# Reaching a chosen band gap in ZrSeS (P3m1) by adjusting biaxial strain in the (0001) plane

We want to find the biaxial strain in the (0001) plane at which ZrSeS (P3m1) attains a band gap of 1.517 eV, to within 0.009 eV. This is done with a series of calculations using HSE06+D3(BJ) in VASP. Before these calculations, the crystal structures had been relaxed with a different method, namely r2SCAN+D3(BJ). For this question we are restricted to runs at 0, +1, +2 and +3 %.

We begin at 0 %, where the calculation yields 1.328 eV. The first run already used a setting at one end of the available range, and its value came out too low. Only settings on one side of it are therefore left to try, so the search moves on to +1 %, which gives 1.427 eV. If the last two results are joined by a straight line, the target falls at about +1.9 %. The closest setting on offer is +2 %, which gives 1.472 eV. A straight line through the last two runs reaches the target at about +3.0 %. The nearest available setting is +3 %, and there the result is 1.516 eV. This lies within the tolerance of the target, so the search ends here.